At which biaxial strain in the (001) plane does the mean nearest-neighbour distance of VB (Cmcm) reach 2.017 Å, within 0.001 Å? This was determined by PBE calculations in Quantum ESPRESSO. Runs can be carried out at -0.75, 0, +0.75 and +1.5 % and at no other settings.

A first calculation at 0 % gives a value of 2.011 Å.
The result up to this point is too low. Given that stretching a crystal usually moves its atoms apart, the setting +1.5 % is taken next, and it gives 2.017 Å.
The result is within the tolerance, so no further runs are needed. The search required two runs in total.